We look for the strain along [110] under uniaxial stress that gives Si (I4_1/amd) a volume per atom of 15.29 Å³, within 0.01 Å³, using PBEsol calculations in VASP. Runs can only be set up at the following settings: 0, +1.5, +3 and +4.5 %.

Starting at 0 %, the result is 15.04 Å³. So far the result is too low, and it is known that stretching a crystal usually gives it more volume. The search therefore continues with +3 % and obtains 15.20 Å³. The last two runs, joined by a straight line, point to about +4.7 %. At +4.5 %, the nearest setting available, the result is 15.28 Å³. The target of 15.29 Å³ is now met within the tolerance, and the search is complete.